Calculations with PET-MAD-S 1.6 in UPET were performed for one candidate at a time, in order to identify among 14 crystals of space group I-4m2 that contain phosphorus one whose mean nearest-neighbour distance is 2.3963 Å, within 0.0200 Å.

For all candidates, the mean atomic mass is known in advance, as listed below.

```
candidate   mean atomic mass (u)
Ga3Sb2P                       81
Ga2CuPS2                      50
B3Sb2P                        51
In5SbAs2P2                    91
Ga2InB2P5                     43
Al3Sb2P                       59
Al3Ga2P5                      38
In5As4P                       90
In3Sb2P                      103
AlIn2Sb2P                     89
GaIn2Sb2P                     96
Ga2InAsP2                     65
Ga5As3P2                      64
In3As2P                       88
```

Earlier results for crystals of space group I-4m2 that contain phosphorus show that those with a higher mean atomic mass mostly have a larger mean nearest-neighbour distance. This relation was used to guide the choice of candidates.

The calculation for Ga3Sb2P, taken first, gave 2.5337 Å.

This result is too high, so a candidate with a lower mean atomic mass was taken next: Ga5As3P2, with a mean atomic mass of 64 u. It gave 2.4072 Å.

With this, the sought crystal was found after two runs in total.